Reaching a target minimum direct gap in Ba2ZrTiO6 (Fm-3m) by adjusting the biaxial strain in the (001) plane

The question is at which biaxial strain in the (001) plane the minimum direct gap of Ba2ZrTiO6 (Fm-3m) reaches 2.649 eV, within 0.008 eV. Calculations with r2SCAN in the unnamed code are used to answer it. No settings other than -2, -1, 0, +1 and +2 % can be run.

Starting at 0 %, the calculation returns 2.809 eV.

The target lies below this value. A second run at -1 % is needed to see which way the value moves. It returns 2.812 eV.

The value moved away from the target. A run on the opposite side, at +1 %, gives 2.726 eV.

A straight line through the last two runs reaches the target at about +2.8 %. The nearest available setting is +2 %, which gives 2.646 eV.

This result is within the tolerance. No further run is needed.